## Finding the biaxial strain in the (001) plane at which Sn8Pb2Te5Se5 (Cm) has the desired density

For Sn8Pb2Te5Se5 (Cm), the biaxial strain in the (001) plane is sought at which the density equals 6.62 g/cm³ to within 0.01 g/cm³. The calculations use PET-MAD-S 1.6 in UPET 0.3.1. The available settings are limited to -2.4, -1.6, -0.8 and 0 %, and no runs can be made at other values.

The initial run at 0 % gives a value of 6.45 g/cm³.

As stretching a crystal usually lowers its density, and the present result is too low, the setting -1.6 % lies on the appropriate side. Its run gives 6.56 g/cm³.

By a linear estimate from the last two runs, the target lies near -2.47 %. The closest available setting, -2.4 %, gives 6.62 g/cm³.

This agrees with the target of 6.62 g/cm³ within the tolerance. The search stops.

The runs described above are tabulated here in chronological order.

```
strain (%),density (g/cm³)
0,6.45
-1.6,6.56
-2.4,6.62
```